Calculations with SevenNet-l3i5 in SevenNet are used to determine the biaxial strain in the (100) plane at which Cd3Ni4Si3 (Pm) reaches a volume per atom of 15.38 Å³, allowing a deviation of 0.01 Å³. Calculations are available only at 0, +0.8, +1.6 and +2.4 %, so the answer can be given only in terms of these settings.

A first calculation at 0 % gives a value of 15.12 Å³. The present value is too low. Given that stretching a crystal usually gives it more volume, the appropriate step is towards +0.8 %, and the run at that setting returned 15.20 Å³.

A linear estimate from the two latest runs gives about +2.60 % for the target, and the nearest available setting, +2.4 %, produces 15.38 Å³. Since this agrees with the target of 15.38 Å³ within the tolerance, no further runs are needed.

For reference, the table that follows lists every run discussed so far, arranged in the sequence in which it was performed.

```
strain (%),volume per atom (Å³)
0,15.12
0.8,15.20
2.4,15.38
```